Among 9 crystals that contain magnesium, I look for one whose effective hole mass is 0.710 mₑ within 0.020 mₑ. Each candidate gets its own LDA calculation in GPAW. The geometries come from a prior relaxation carried out with PBE+D3(BJ). For each candidate, the band gap from earlier calculations is:

```
candidate  structure  band gap (eV)
MgZnBr4         P2/m          3.037
MgZnCl4         P2/m          4.050
MgPbO2          Amm2          0.660
Mg4H2O5        P-3m1          4.331
MgCdH4O4        C2/m          2.250
MgI2       CdI2 type          3.465
MgZnI4          P2/m          1.824
MgSn3O4         P4mm          1.004
Mg2ZnCl6        C2/m          4.408
```

For crystals that contain magnesium, earlier results link a larger band gap to a larger effective hole mass in most cases. I pick candidates with this in mind. I start with MgCdH4O4, which gives 1.154 mₑ. That is too high, so I take a crystal with a smaller band gap next: MgPbO2, whose band gap is 0.660 eV. It gives 0.718 mₑ. This crystal meets the target, and I end the search.